Looking for a crystal with a chosen refractive index among crystals of two elements

The question here was which of the 15 crystals of two elements reaches a refractive index of 3.44 to within 0.05. I used PBE+D3(BJ) in Quantum ESPRESSO and calculated the candidates one after the other. Earlier calculations give the band gap for every candidate. I list them below.

```json
[
  {"candidate": "AlP", "structure": "zinc blende", "band gap (eV)": 1.57},
  {"candidate": "MgO", "structure": "P6_3/mmc", "band gap (eV)": 3.43},
  {"candidate": "AlN", "structure": "zinc blende", "band gap (eV)": 3.31},
  {"candidate": "CaBr2", "structure": "CdI2 type", "band gap (eV)": 4.40},
  {"candidate": "AuCl", "structure": "I4_1/amd", "band gap (eV)": 1.51},
  {"candidate": "MgCl2", "structure": "P-4m2", "band gap (eV)": 5.00},
  {"candidate": "MgCl2", "structure": "CdI2 type", "band gap (eV)": 5.55},
  {"candidate": "CdCl2", "structure": "P6_3mc", "band gap (eV)": 3.54},
  {"candidate": "CdCl2", "structure": "fluorite", "band gap (eV)": 1.55},
  {"candidate": "MgO", "structure": "rock salt", "band gap (eV)": 4.79},
  {"candidate": "AlSb", "structure": "zinc blende", "band gap (eV)": 1.22},
  {"candidate": "SbI3", "structure": "R-3", "band gap (eV)": 2.00},
  {"candidate": "AlAs", "structure": "zinc blende", "band gap (eV)": 1.44},
  {"candidate": "MgCl2", "structure": "R-3m", "band gap (eV)": 5.56},
  {"candidate": "PbI2", "structure": "CdI2 type", "band gap (eV)": 2.19}
]
```

For crystals of two elements, earlier results suggest that the refractive index is mostly lower when the band gap is larger. I used this rule to pick candidates.

The search started with CdCl2 (fluorite), whose refractive index turned out to be 2.09. This was too low, so I chose a crystal with a smaller band gap next: AlSb, whose band gap is 1.22 eV. It gave 3.41. I took this crystal as the answer, having made two runs.